### Determination of the biaxial strain in the (001) plane that sets the strain normal to the plane of Si2SnO6 (C2)

This search looks for the biaxial strain in the (001) plane that gives Si2SnO6 (C2) a strain normal to the plane of 0.688 %, allowing 0.060 %. All runs are done in VASP with PBEsol. Only the settings -1.6, -0.8, +0.8 and +1.6 % are accessible to the calculations.

At +1.6 %, the first calculation yields −0.614 %. The current value is too low. Since a crystal that is stretched in a plane usually gets thinner across it, the next run moves to +0.8 %, which gives −0.295 %. By a linear estimate through the last two points, the target lies at about −1.67 %. The next run uses −1.6 % and yields 0.669 %. This meets the target of 0.688 % within the tolerance, and the search is complete after three runs.